## A screen of crystals of space group Fm-3m by formation energy

To find a crystal with a formation energy of -2.77 eV/atom within 0.08 eV/atom among 13 crystals of space group Fm-3m, candidates are calculated one after another with PBEsol in VASP. Earlier calculations provide the mean nearest-neighbour distance of all candidates, as summarized below.

```
candidate,mean nearest-neighbour distance (Å)
K2SnI6,3.120
Cs3ScBr6,3.011
K2CrF6,2.064
Rb2NiF6,2.055
Cs2NaInF6,2.330
Cs2LiInCl6,2.748
Cs2AgSbCl6,2.859
Sr2HfSiO6,2.016
La2TiCoS6,2.426
LaTaPb2O6,2.223
NaLi7F8,2.019
AgPb3,3.258
LuScAl2O6,1.963
```

Earlier results show a trend among crystals of space group Fm-3m: the mean nearest-neighbour distance and the formation energy mostly rise together, so a larger mean nearest-neighbour distance points to a higher formation energy. The candidates are chosen accordingly.

Calculation starts with Cs3ScBr6, whose formation energy comes out at -1.90 eV/atom.

With the result above the target, the search moves to a smaller mean nearest-neighbour distance and takes Cs2LiInCl6 (2.748 Å), which gives -1.72 eV/atom.

Contrary to the rule of thumb, Cs2LiInCl6 takes the value further from the target, which shows that the mean nearest-neighbour distance alone does not decide it. The search goes on. A value that is too high calls for a smaller mean nearest-neighbour distance, so Cs2NaInF6, whose mean nearest-neighbour distance is 2.330 Å, is calculated next, giving -2.77 eV/atom.

This is the crystal that matches -2.77 eV/atom, found after three runs.